This section determines, by calculation with rSCAN in VASP 6.6.1, the pressure that gives SrHfO3 (cubic perovskite) a band gap of 4.42 eV to within 0.01 eV. At settings other than 0, 2, 4 and 8 GPa, no runs could be done.

The first run, at 2 GPa, gives 4.36 eV.

As the value is too low and its dependence on the setting is not yet known, a second calculation is performed at 8 GPa. It yields 4.42 eV. The result therefore agrees with the target of 4.42 eV within the tolerance, and no further run is needed.